To find which of 8 crystals of space group Cm has a shear modulus of 29.2 GPa within 5.0 GPa, I calculated the candidates one by one using UPET 0.3.1 at the PET-OMat-S level.

Earlier calculations provide the following values of the volume per atom for the candidates.

```
candidate     volume per atom (Å³)
SiSn4Pb3                     36.96
Ga8In2Sb5As5                 28.05
TaNb5CN2                     13.91
Al3Ga3Sb2N4                  15.49
AlGaInSb3                    32.12
Hf3Nb3C2N4                   11.56
Sc5AlInN7                    11.34
Si4PbC5                      11.79
```

Earlier results for crystals of space group Cm show that those with a larger volume per atom mostly have a lower shear modulus, and I used this to guide the choice. I began with Si4PbC5, which gave 149.2 GPa. This is too high, so I turned to a crystal with a larger volume per atom: AlGaInSb3, whose volume per atom is 32.12 Å³. It gave 23.1 GPa. With the result too low, a smaller volume per atom was called for, and Ga8In2Sb5As5 (28.05 Å³) came next, giving 28.7 GPa. That places the crystal within the tolerance, and the search among the candidates ended there.